The search covers 11 crystals of three elements. Sought: a minimum direct gap of 4.22 eV within 0.20 eV, calculated with rev-vdW-DF2 in CP2K 2026.2, one candidate per run. The crystal structures were relaxed beforehand with PBEsol. Each candidate's mean atomic mass is already available:

```json
[
  {"candidate": "HfTiO4", "structure": "C2/m", "mean atomic mass (u)": 48.39},
  {"candidate": "TiSi2O6", "structure": "C2", "mean atomic mass (u)": 22.23},
  {"candidate": "LaNbO4", "structure": "P-4m2", "mean atomic mass (u)": 49.30},
  {"candidate": "Si3Bi4O12", "structure": "I-43d", "mean atomic mass (u)": 58.53},
  {"candidate": "ScInN2", "structure": "Cm", "mean atomic mass (u)": 46.95},
  {"candidate": "ScAgO2", "structure": "P6_3/mmc", "mean atomic mass (u)": 46.21},
  {"candidate": "BaCa2F6", "structure": "P-3m1", "mean atomic mass (u)": 36.83},
  {"candidate": "Ba3In2O6", "structure": "I4/mmm", "mean atomic mass (u)": 67.06},
  {"candidate": "GeSn5N8", "structure": "Pm", "mean atomic mass (u)": 55.59},
  {"candidate": "BaCu2S2", "structure": "I4/mmm", "mean atomic mass (u)": 65.71},
  {"candidate": "Si3GeO8", "structure": "R-3", "mean atomic mass (u)": 23.74}
]
```

The choice of candidate relies on earlier results for crystals of three elements, in which a higher mean atomic mass mostly came with a smaller minimum direct gap.

First run on ScInN2: 1.51 eV. Being below the target, this result points to a crystal with a lower mean atomic mass. Si3GeO8, whose mean atomic mass is 23.74 u, gives 2.79 eV. A lower mean atomic mass should raise the result. Candidate TiSi2O6 (22.23 u) gives 4.35 eV. That matches the target within tolerance. The search ends with this crystal.